Among 14 mercury-doped crystals, one with a substitution energy of 8.842 eV, within 0.200 eV, was sought. Each candidate was calculated in turn with PBE in VASP 6.6.1. Values of the change in volume per atom were available from earlier calculations for all candidates. They are collected in the table below.

| candidate | crystal structure | defect | change in volume (%) |
|---|---|---|---|
| Al3GaSb4 | R3m | Hg-doped, cell of 32 atoms | 0.945 |
| SrLi4S2Br2 | P4/mmm | Hg-doped, cell of 36 atoms | 1.997 |
| ScAlIn2N4 | P-42m | Hg-doped, cell of 32 atoms | 3.222 |
| La2AlGaO6 | R-3 | Hg-doped, cell of 40 atoms | 3.854 |
| InCuTe2 | I-42d | Hg-doped, cell of 32 atoms | -0.455 |
| AlGaInAs3 | Cm | Hg-doped, cell of 24 atoms | 1.711 |
| NbAl2Ni | I-4m2 | Hg-doped, cell of 36 atoms | 1.164 |
| GaPt | P2_13 | Hg-doped, cell of 32 atoms | 1.678 |
| NaBiO3 | R-3 | Hg-doped, cell of 30 atoms | 1.239 |
| Al2Ga2SiO8 | Cm | Hg-doped, cell of 26 atoms | 11.344 |
| GaAlN2 | C222 | Hg-doped, −0.5% biaxial strain in the (110) plane, cell of 32 atoms | 2.363 |
| K2NaCl3 | P-3m1 | Hg-doped, cell of 24 atoms | 2.148 |
| ZnO | zinc blende | Hg-doped, cell of 32 atoms | 2.508 |
| Al2Co | P2/m | Hg-doped, cell of 24 atoms | 1.898 |

Earlier results for mercury-doped crystals showed that those with a larger change in volume per atom mostly had a higher substitution energy. This guided the choice of candidates.

1. The first calculation, for Hg-doped AlGaInAs3, gave a substitution energy of 1.677 eV.
2. Being too low, this pointed to a crystal with a larger change in volume per atom. The choice was Hg-doped La2AlGaO6, with 3.854 %, and it gave 6.553 eV.
3. This was too low, so a crystal with a larger change in volume per atom came next: Hg-doped Al2Ga2SiO8, with a change in volume per atom of 11.344 %. It gave 8.808 eV.

This crystal met the target of 8.842 eV and was therefore the one sought.